Task: find which of 12 crystals that contain oxygen has a band gap of 3.08 eV within 0.10 eV, calculating the band gap with PBEsol in Quantum ESPRESSO for one candidate at a time.

From earlier calculations, the candidates have the following formation energies.

| candidate | formation energy (eV/atom) |
|---|---|
| ZrTiO4 (I4_1/a) | −3.3374 |
| YNbO4 (P2_1/c) | −3.1711 |
| GaCuW2O8 (C2/c) | −1.8882 |
| SrGe2PbO6 (Fm-3m) | −1.8843 |
| Mn3CoO4 (R-3m) | −1.0651 |
| YGa3O6 (R3) | −2.3128 |
| KHf2BiO6 (Amm2) | −2.7419 |
| SrSc2ZrO6 (P2_1/c) | −3.2828 |
| ZrTiO4 (I4_1/amd) | −3.2531 |
| MgCd6O7 (C2/m) | −1.2771 |
| Sr3P2O8 (R-3m) | −3.0076 |
| NaSbO3 (cubic perovskite) | −1.4725 |

The choice is guided by earlier results for crystals that contain oxygen: a higher formation energy mostly means a smaller band gap. First: SrGe2PbO6, giving 0.00 eV. Too low. Next is SrSc2ZrO6, whose formation energy is lower (−3.2828 eV/atom). Result: 3.05 eV. The result meets 3.08 eV within the tolerance, and this crystal is the one looked for.